Task: find which of 15 crystals that contain indium has a minimum direct gap of 1.78 eV, within 0.10 eV. Minimum direct gap is calculated one candidate at a time with r2SCAN in the unnamed plane-wave code. For each candidate, the mean nearest-neighbour distance is available from earlier calculations. The values are as follows.

```
candidate,structure,mean nearest-neighbour distance (Å)
GaIn2BN4,Pm,1.802
AlGa2In2P5,Cm,2.401
In3AsP2,P3m1,2.571
AlGaInN3,P3m1,1.948
In2WO6,P4_2/mnm,1.969
InAlN2,Cm,1.958
ScInSiGeO7,P1,1.750
AlInO3,R-3c,1.940
GaInSiGeO7,P1,1.743
Al5InSb6,P31m,2.684
AlGaIn2P4,P-4m2,2.426
AlIn2N3,P6_3mc,2.017
Mg2GaIn3O8,R-3m,2.043
ScAlGa4In2S12,P1,2.366
GaIn2As2P,P3m1,2.514
```

In earlier results for crystals that contain indium, the mean nearest-neighbour distance and the minimum direct gap mostly move in opposite directions. A candidate with a larger mean nearest-neighbour distance is therefore expected to have a smaller minimum direct gap.

Starting with ScInSiGeO7, the calculated minimum direct gap is 4.03 eV. The value is too high. AlGa2In2P5, whose mean nearest-neighbour distance is larger at 2.401 Å, gives 1.84 eV. Search complete: AlGa2In2P5, with 1.84 eV, after two runs.